# Data on SrTe (rock salt): biaxial strain in the (111) plane and the resulting minimum direct gap

This section records a search for the biaxial strain in the (111) plane that brings the minimum direct gap of SrTe (rock salt) to 3.45 eV, with a tolerance of 0.02 eV. All runs use G0W0@PBE in VASP. All crystal structures were relaxed beforehand with PBEsol. Calculations are available only at the following settings: -3.6, -2.4, -1.2 and 0 %.

A first calculation at 0 % gives 3.55 eV. The first run was made at a setting at one end of the range, and its value was too high, so only settings on one side remain. The next run therefore uses -2.4 %, which gives 3.36 eV. On a straight line through the two latest runs, the target falls at about -1.3 %. At -1.2 %, the nearest setting, the value is 3.46 eV. That is close enough to 3.45 eV, and no further runs are made. In total three runs were needed.